For FeCo3S8 (R-3), the task is to tune the biaxial strain in the (0001) plane until the mean nearest-neighbour distance is 2.2162 Å, within 0.0008 Å. Each setting is calculated with PBE in Quantum ESPRESSO 7.5. We can run the calculation at -2, -1, 0, +1 and +2 %, but not at settings between these values.

Our first calculation was done at 0 %. It gives 2.2124 Å. Our current value was too low. Physics helps here: stretching a crystal usually moves its atoms apart. That fixes the side of the next setting, +2 %, and the run there gave 2.2189 Å. Drawing a straight line through the last two results puts the target at roughly +1.2 %. The next run was therefore at +1 %, the nearest available setting, and gives 2.2159 Å. This lies close enough to the target value of 2.2162 Å, so no further runs are needed.